We search 11 crystals of three elements for a maximum zone-centre phonon frequency without LO shift of 282.03 cm⁻¹, within 20.00 cm⁻¹, calculating one candidate at a time with MACE-MPA-0 in MACE 0.3.16.

The mean atomic mass of each candidate is already known and is listed below.

```
candidate              mean atomic mass (u)
NbCoSb (half-Heusler)                    91
HfWO5 (Amm2)                             63
HgRu4Pb (P-6m2)                         135
MgHgO2 (Pmmn)                            64
Ta3V2N5 (Amm2)                           71
GaNi2As (Pmc2_1)                         66
Ni6MoSi6 (P6/mmm)                        47
FeCoIr6 (P4/mmm)                        159
MgHgS2 (Cm)                              72
YGa5N6 (Cm)                              43
Mn3Cu5Ag2 (P4/mmm)                       70
```

Since earlier results for crystals of three elements mostly pair a higher mean atomic mass with a lower maximum zone-centre phonon frequency without LO shift, the candidates are chosen accordingly. The search begins with GaNi2As. Its maximum zone-centre phonon frequency without LO shift is 232.05 cm⁻¹. Being below the target, this calls for a lower mean atomic mass. HfWO5, at 63 u, gives 833.21 cm⁻¹. Being above the target, this calls for a higher mean atomic mass. MgHgO2, at 64 u, gives 546.93 cm⁻¹. For the target of 282.03 cm⁻¹, the computed values and the search rule place the required mean atomic mass between 64 u and 66 u. No remaining candidate has mean atomic mass in this range, so the search was stopped after three runs. The nearest value obtained was 232.05 cm⁻¹, for GaNi2As.